**Finding the strain along [001] under uniaxial stress that gives Hf3NbC2N2 (Cm) the wanted density**

The task was to determine the strain along [001] under uniaxial stress that brings the density of Hf3NbC2N2 (Cm) to 12.117 g/cm³ within 0.010 g/cm³. I used PET-MAD-S 1.6 in UPET for this. Please keep in mind that the runs are restricted to -4.5, -3, -1.5 and 0 %.

I began at 0 %, which gave 11.929 g/cm³. It is known that stretching a crystal usually lowers its density. As the value was too low, the next run used -3 %, and the result was 12.122 g/cm³. With this result the target is met within the tolerance, after two runs.